### Finding a wanted volume per atom among crystals that contain hydrogen

Among 8 crystals that contain hydrogen, we look for a volume per atom of 8.19 Å³, with a tolerance of 0.50 Å³. The volume per atom is calculated with r2SCAN in the unnamed plane-wave code, one crystal after another.

The known mean atomic mass of each candidate is given in the following table.

\begin{tabular}{lr}
\hline
candidate & mean atomic mass (u) \\
\hline
CrHO2 (Pnma) & 21.3 \\
Cs2PtH3F3 (Fmm2) & 57.9 \\
ScHO2 (Pnma) & 19.5 \\
SnP2H5CI3 (Amm2) & 48.2 \\
CdPb2H6 (I4/mmm) & 59.2 \\
GaHO2 (Pnma) & 25.7 \\
ZrH (P4\_2/mmc) & 46.1 \\
Sr4Al3GaSi4H4 (P3m1) & 38.6 \\
\hline
\end{tabular}

Among crystals that contain hydrogen, a higher mean atomic mass has in earlier results mostly gone with a larger volume per atom, and we use this to pick the next candidate. Our first choice is ZrH, with a result of 13.11 Å³. Since the value is too high, we move to Sr4Al3GaSi4H4, which has a lower mean atomic mass (38.6 u). The result is 19.04 Å³. With Sr4Al3GaSi4H4, we moved away from the target, which the rule of thumb did not predict. The mean atomic mass alone does not decide the outcome. The search continues. We need a lower value, so we choose CrHO2 with its lower mean atomic mass of 21.3 u. It gives 8.14 Å³. This crystal meets the target of 8.19 Å³, so the search stops after three runs.